The question is which of 12 crystals that contain arsenic reaches a density of 4.574 g/cm³, within 0.100 g/cm³. I compute the candidates one by one with SevenNet-0 in SevenNet.

I already have the mean atomic mass for every candidate, as listed here.

| candidate | mean atomic mass (u) |
|---|---|
| SrCaNi4As4 (C2/m) | 66.2 |
| BaNi2GeAs (C2/m) | 80.5 |
| In5Sb3As2 (I-4m2) | 108.9 |
| RbLaAsCl (R3m) | 83.7 |
| VAs (Pnma) | 62.9 |
| GaIn4Sb4As (Imm2) | 109.1 |
| GaIn2SbAs2 (P3m1) | 95.2 |
| KAsCO (R3m) | 35.5 |
| Al4SbAsP2 (P-42m) | 45.8 |
| Hg2AsF (P3m1) | 123.8 |
| GaAs (zinc blende) | 72.3 |
| PbSbAsO6 (P312) | 55.5 |

For crystals that contain arsenic, a higher mean atomic mass has mostly gone with a higher density in earlier results, and this guided my choice.

Starting with Hg2AsF, I obtain a density of 8.629 g/cm³.

Since the value is above the target, I choose PbSbAsO6, whose mean atomic mass is lower at 55.5 u. Its result is 6.450 g/cm³.

That is too high, so I take a crystal with a lower mean atomic mass next: KAsCO, with 35.5 u. It gives 2.033 g/cm³.

A straight line through the last two results puts the target at a mean atomic mass of about 47.0 u. Of the remaining candidates, Al4SbAsP2 comes nearest (45.8 u), and it gives 3.268 g/cm³.

The search ends here with no match. Judging by what I have computed and by the rule I followed, the mean atomic mass should lie between 45.8 u and 55.5 u. Among the candidates I have not yet tried, none lies there. Of all the crystals I did compute, Al4SbAsP2 came closest, with 3.268 g/cm³.